**A target density among crystals that contain calcium**

Among 12 crystals that contain calcium, a crystal with a density of 5.19 g/cm³ within 0.10 g/cm³ is sought. The density is calculated for one candidate at a time, with SevenNet-l3i5 in SevenNet. Values of mean atomic mass, already known, are tabulated for the candidates below.

```json
[
  {"candidate": "Ca2NbSnO6 (P4/mmm)", "mean atomic mass (u)": 38.8},
  {"candidate": "CaHf2PbO6 (P4mm)", "mean atomic mass (u)": 70.0},
  {"candidate": "KCaCl3 (cubic perovskite)", "mean atomic mass (u)": 37.1},
  {"candidate": "Ca5Te4O (I4/mmm)", "mean atomic mass (u)": 72.7},
  {"candidate": "Ca2ZrSnO6 (Pm)", "mean atomic mass (u)": 38.6},
  {"candidate": "CaAl2 (cubic Laves)", "mean atomic mass (u)": 31.3},
  {"candidate": "Ca4SbPO (I4mm)", "mean atomic mass (u)": 47.0},
  {"candidate": "CaPdO2 (P4/mmm)", "mean atomic mass (u)": 44.6},
  {"candidate": "BaSrCa2Nb4O12 (I4mm)", "mean atomic mass (u)": 43.4},
  {"candidate": "Ca4MnS5 (P-6m2)", "mean atomic mass (u)": 37.6},
  {"candidate": "Ca2NbBiO6 (Pmm2)", "mean atomic mass (u)": 47.8},
  {"candidate": "CaMg4PbS6O24 (P-3)", "mean atomic mass (u)": 25.6}
]
```

For crystals that contain calcium, earlier results indicate that the density is mostly higher where the mean atomic mass is higher. Candidates are chosen accordingly.

1. The search starts with Ca2ZrSnO6, which gives 4.49 g/cm³.
2. As the last value lies below the target, BaSrCa2Nb4O12, with a higher mean atomic mass of 43.4 u, follows. It yields 5.24 g/cm³.

This is the crystal that was looked for. The search is concluded after two runs.